Among 14 crystals that contain zinc, we seek one with a formation energy of −0.30 eV/atom within 0.05 eV/atom. The formation energy is calculated for one candidate at a time with PBE+D3(BJ) in the unnamed plane-wave code. For each candidate, the volume per atom has been determined in earlier calculations. These values are collected below.

| candidate | structure | volume per atom (Å³) |
|---|---|---|
| ZnSnO2 | Imma | 16.84 |
| Zn6As3BrCl2 | P31m | 24.23 |
| Zn3Cu5O8 | P4mm | 12.23 |
| ZnCdSn2O6 | R3 | 12.38 |
| HfTiV2Zn12 | I4/mmm | 14.19 |
| ZnCu2SnO4 | P4mm | 14.10 |
| Zn6Bi3BrCl2 | P31m | 29.18 |
| Zn3Sn5O8 | P4mm | 16.96 |
| ZnHgTeSe | Pmm2 | 25.41 |
| ZnHgSn2O4 | P4/nmm | 15.58 |
| ZnSn3O4 | P-1 | 17.33 |
| ZnCdTeSe | Pmm2 | 25.51 |
| ZnPb3O4 | I4mm | 19.12 |
| Zn2Hg2TeSe2S | R3m | 26.28 |

Among crystals that contain zinc, previous calculations indicate that a larger volume per atom generally accompanies a higher formation energy, and the selection is made accordingly. We begin with Zn6Bi3BrCl2, for which the formation energy comes out as −0.11 eV/atom. The value lies above the target. The next candidate, Zn2Hg2TeSe2S, has a smaller volume per atom of 26.28 Å³ and gives −0.35 eV/atom. With this result, the desired crystal has been found after two runs in total.